Target: a maximum atomic spin moment of 2.79 μB (within 0.20 μB) among 10 crystals of space group Pnma. Candidates are calculated one at a time with PBE+U using VASP 6.6.1.

Earlier calculations give the volume per atom of each candidate, listed below.

```
candidate,volume per atom (Å³)
EuY2Ni,28.3
CoSbO3,11.7
EuAl2Sb4,30.4
CrCdO3,13.7
GdScS3,21.8
CrAgSiO4,11.7
GdGaCo,21.1
GdZn2Ge,19.8
BaGd2O4,16.5
KVMnO4,14.5
```

Earlier results for crystals of space group Pnma show that those with a larger volume per atom mostly have a larger maximum atomic spin moment. This trend guides the choice of candidates, and it applies only to crystals of space group Pnma.

The first candidate is EuAl2Sb4, with a maximum atomic spin moment of 6.75 μB. Above target, so a smaller volume per atom is needed. BaGd2O4, at 16.5 Å³, gives 6.84 μB. BaGd2O4 goes against the expected trend and lands further from the target. The volume per atom alone does not decide, and the search goes on. The next candidate, CoSbO3, has a smaller volume per atom of 11.7 Å³ and gives 2.68 μB. This matches the target of 2.79 μB within the tolerance, so the crystal is the one looked for.